Our question is simple to state: what strain along [001] under uniaxial stress brings the transverse strain of Nb2O5 (Pmmn) to −0.342 %, to within 0.030 %? Calculations with PBEsol in VASP will tell us. Runs are available at -2, -1, +1 and +2 % and at no other settings.

A first calculation at −2 % yields 0.338 %. A value that is too high can be corrected with some basic physics: a crystal that is stretched in one direction usually shrinks across it. So we move to +1 %. This gives −0.164 %. A straight line through the last two runs reaches the target at about +2.1 %. The nearest available setting is +2 %, which gives −0.321 %. This result is close enough to the target, so the search stops after three runs.